At which biaxial strain in the (100) plane does the mean nearest-neighbour distance of NiRu3Si4 (Pm) reach 2.3709 Å, within 0.0009 Å? Calculations with PBEsol in VASP answer this. Only the settings -3.6, -2.4, -1.2 and 0 % are available for a run, and the search stays within them.

The search begins at 0 %, which gives 2.3822 Å. At this point the value is too high. The next run uses -2.4 %, because stretching a crystal usually moves its atoms apart, and it gives 2.3705 Å. That is close enough to the target of 2.3709 Å, and the search ends here.